Finding the strain along [010] under uniaxial stress that gives FeNiB (Ima2) the transverse strain we want

We want the strain along [010] under uniaxial stress at which the transverse strain of FeNiB (Ima2) reaches 0.57 %, within 0.08 %, and we find it with PBEsol calculations in VASP. Here the calculations cover -2.4, -1.2, +1.2 and +2.4 % and no other settings.

At −1.2 %, our first calculation gives 0.37 %.

Right now we are too low. Here the physics helps: a crystal that is stretched in one direction usually shrinks across it. That points us to −2.4 %, which gives 0.75 %.

The results for the neighbouring settings −2.4 % and −1.2 % straddle 0.57 %, but neither comes within the tolerance. −2.4 % is the closer of the two and gives 0.75 %. Joining the two results with a straight line, we reach 0.57 % at about −1.8 %.